### ZnO (wurtzite): adjusting the biaxial strain in the (10-10) plane to match a given in-plane stress

In this exercise we ask at which biaxial strain in the (10-10) plane the in-plane stress of ZnO (wurtzite) reaches 4.270 GPa, within 0.500 GPa. We answer it with SCAN+rVV10 calculations in VASP. The available settings are limited to -2.4, -1.2, +1.2 and +2.4 %.

At -1.2 %, the first calculation gives -2.381 GPa.

The value so far is too low. Since more stretching needs more tensile stress, the next setting should be +2.4 %. It gives 4.386 GPa.

This meets the target of 4.270 GPa within the tolerance, which took two runs in all.

For the record, interpolation between the runs puts exactly 4.270 GPa at roughly +2.34 %.